For TaSi5Ge6 (P-4m2), the aim is a volume per atom of 21.03 Å³ within 0.07 Å³, reached by varying the pressure. The runs use PBEsol in GPAW. Calculations are available only at the settings 0, 2, 4 and 6 GPa.

Starting at 0 GPa, the calculation returns 22.03 Å³.

Physical reasoning fixes the next step. The present value is too high, and pressure lowers the volume per atom, so the search continues with 4 GPa, giving 21.06 Å³. This satisfies the tolerance, which concludes the search.